For ScNbO4 (Cmmm), I look for the strain along [100] under uniaxial stress at which the band gap comes to 2.134 eV, within 0.007 eV, using PBEsol in Quantum ESPRESSO 7.5. Keep in mind that the setup allows -1.6, -0.8, 0, +0.8 and +1.6 % and nothing else.

The first run, at +0.8 %, gives 2.103 eV.

That is too low, and one run does not tell me which way to go, so I make a second run at +1.6 %. It gives 2.069 eV.

From the last two runs, a linear estimate gives about +0.07 %. The nearest available setting is 0 %, and there I get 2.138 eV.

That is within the tolerance, and the search stops here.